## Tuning the volume per atom of AlF3 (R-3c) by varying the pressure

The task is to find the pressure that gives AlF3 (R-3c) a volume per atom of 11.6 Å³ within 0.1 Å³. Each run is a PBE calculation in VASP. Calculations can only be done at 0, 2, 4, 6 and 8 GPa.

Starting at 2 GPa, the result is 11.0 Å³.

So far the value is too low. The next setting follows from the fact that pressure lowers the volume per atom, which points to 0 GPa. Its result is 11.6 Å³.

This is close enough to 11.6 Å³, and the search ends after two runs.